The task is to find the biaxial strain in the (0001) plane that brings the in-plane stress of YAlN2 (P3m1) to −3.63 GPa within 0.30 GPa. I use PBEsol in VASP for each run. Runs are only possible at -2, -1, +1 and +2 %.

I start at +2 %, which gives 3.00 GPa.
So far the value is too high. From physics, more stretching needs more tensile stress. I therefore continue with +1 %, and the result is 1.58 GPa.
I draw a straight line through the last two results. It meets the target near −2.7 %, so I run at −2 %, the closest setting, and get −3.73 GPa.
With this I have met the target of −3.63 GPa after three runs.